Which of 8 crystals of space group R3m that contain germanium has a band gap of 0.758 eV, within 0.030 eV? We answer this by calculating candidates one by one with PBEsol in FLEUR MaX-R8.1. The crystal structures had been relaxed beforehand with r2SCAN. Below we list the mean atomic mass of all candidates, which is already known.

| candidate | mean atomic mass (u) |
|---|---|
| Hf4NiPt3Ge4 | 137 |
| PtGeTeS | 107 |
| Ti4NiPt3Ge4 | 94 |
| Ge2Sn3C3 | 67 |
| GeSnSeS | 76 |
| CaSiGe | 47 |
| Ge4PbTe2Se3 | 99 |
| TlGeI3 | 132 |

Earlier results help here. Among crystals of space group R3m that contain germanium, those whose mean atomic mass is higher mostly have a band gap that is larger, and this guides the choice. Starting with CaSiGe, we obtain 0.000 eV. Being below the target, this points to a higher mean atomic mass, so we try PtGeTeS at 107 u. It yields 0.000 eV. This is too low, so we turn to a crystal with a higher mean atomic mass: Hf4NiPt3Ge4, with 137 u. It gives 0.776 eV. This is the crystal we wanted, and the search ended after three runs.